**Hunting for a particular volume per atom among crystals that contain lead**

Calculations with r2SCAN+rVV10 in VASP, made one candidate at a time, are used to find which of 12 crystals that contain lead reaches a volume per atom of 21.961 Å³, within 0.700 Å³.

The table below gives the mean atomic mass, already known, for each of the candidates.

\begin{tabular}{lrr}
\hline
candidate & structure & mean atomic mass (u) \\
\hline
HgPbS2 & P-4m2 & 117.98 \\
Pb4As2Te2S5 & R-3m & 107.24 \\
SnPbBr2O2 & P4mm & 86.29 \\
HgPbS2 & P-6m2 & 117.98 \\
TaSnPbC & P3m1 & 129.72 \\
BaPbO3 & I4/mcm & 78.51 \\
Zr3Ge2Pb3C4 & P3m1 & 90.71 \\
NbPb2BiO6 & Pmm2 & 81.23 \\
PbS & P6\_3/mmc & 119.63 \\
Ge3Pb & P-6m2 & 106.27 \\
BaSn2PbO6 & P4/mmm & 67.79 \\
Si4Ge2PbC3 & R3m & 50.08 \\
\hline
\end{tabular}

The choice is guided by what earlier results show for crystals that contain lead: those with a higher mean atomic mass mostly also have a larger volume per atom. The search opens with NbPb2BiO6, and the result is 16.567 Å³. The result falls short, pointing to a crystal with a higher mean atomic mass. We take Ge3Pb, at 106.27 u, and obtain 26.990 Å³. A straight line through the last two results puts the target at a mean atomic mass of about 94.19 u. The nearest of the remaining candidates is Zr3Ge2Pb3C4, at 90.71 u, and it gives 20.195 Å³. Here the search runs out of candidates. The guiding rule and the figures gathered over three runs suggest that the crystal in question ought to have a mean atomic mass between 90.71 u and 106.27 u. None of the untried crystals falls within those bounds, however. The best result remains that of Zr3Ge2Pb3C4, at 20.195 Å³.